**Data for CsLaSn2O6 (P4/mmm): minimum direct gap against strain along [001] under uniaxial stress**

For CsLaSn2O6 (P4/mmm), the strain along [001] under uniaxial stress is to be found at which the minimum direct gap equals 2.117 eV to within 0.008 eV. The question is answered by calculations with r2SCAN, using VASP. No settings other than -1.5, -1, -0.5 and 0 % were considered in the calculations.

A first run is made at 0 %. It gives 2.061 eV. The extreme setting used first gave too low a value. Consequently, only the settings on one side were left to be tried, and the run with −0.5 % followed, yielding 2.115 eV. The deviation from the target is within the tolerance. The search was therefore closed.